The question is at which strain along [001] under uniaxial stress the transverse strain of Ta2NbW2C5 (C2/m) reaches 0.48 %, within 0.05 %. We answer it with PBEsol calculations in GPAW. Any run has to use one of -1.5, -0.75, +0.75 and +1.5 %. Settings in between are not available.

The first run, at +0.75 %, gives −0.23 %. So far the result is too low. The physics helps here: a crystal that is stretched in one direction usually shrinks across it. Following that, we run −0.75 % and obtain 0.23 %.

A linear estimate through the last two runs points to about −1.57 %. We run the nearest setting, −1.5 %, and obtain 0.47 %. This is close enough to 0.48 %, within the tolerance. The search ends after three runs.

Laid out in one table, in the order they were done, the runs look like this:

```
strain (%)	transverse strain (%)
0.75	-0.23
-0.75	0.23
-1.5	0.47
```